**Biaxial strain in the (001) plane required for a given density of SrLi2Ta2O7 (I4/mmm)**

Target: a density of 6.597 g/cm³ for SrLi2Ta2O7 (I4/mmm), within 0.009 g/cm³. Variable: biaxial strain in the (001) plane. Method: PBE in the unnamed plane-wave code. Runs are possible only at the following settings: -1.2, 0, +1.2 and +2.4 %.

A first calculation at 0 % gives 6.539 g/cm³.
The current value is too low. Since stretching a crystal usually lowers its density, the next run moves to −1.2 %, which gives 6.602 g/cm³.
With this result inside the tolerance of the target, the search is complete.